The maximum zone-centre phonon frequency without LO shift of SnSeS (P3m1) is to be brought to 316 cm⁻¹, within 1 cm⁻¹, by choosing the biaxial strain in the (0001) plane. Each run is an LDA calculation in CP2K. Only -1.5, -0.75, 0, +0.75 and +1.5 % may be used as settings for the runs.

Starting at 0 %, the calculation gives 310 cm⁻¹. The result is too low. To find the direction a second run is needed: at +0.75 % it gives 305 cm⁻¹. Linearly, the target would lie at about −0.90 %. The closest setting available is −0.75 %. It gives 315 cm⁻¹. The result agrees with the target of 316 cm⁻¹ within the tolerance, so no further runs are needed.